Which of 8 crystals of space group P-3m1 that contain oxygen has a minimum direct gap of 3.16 eV, within 0.05 eV? The minimum direct gap is calculated with PBE+U in GPAW, one candidate at a time. All calculations start from structures relaxed with PBE. The following table lists the mean atomic mass of each candidate, which is already available.

```
candidate  mean atomic mass (u)
ScAlCu2O4                  32.9
AlInCu2O4                  41.6
GaInCu2O4                  47.0
K3LiCr2O8                  25.4
K3Cr2AgO8                  32.7
AlGaCu2O4                  36.0
K3NaCr2O8                  26.6
K3Cr2CuO8                  29.5
```

Since earlier results for crystals of space group P-3m1 that contain oxygen mostly pair a higher mean atomic mass with a smaller minimum direct gap, the candidates are chosen accordingly. Starting with K3Cr2AgO8, the result is 2.58 eV. The result falls short of the target. The next candidate therefore has a lower mean atomic mass: K3NaCr2O8 (26.6 u), which gives 3.18 eV. The crystal matches the target value 3.16 eV within the tolerance, which ends the search.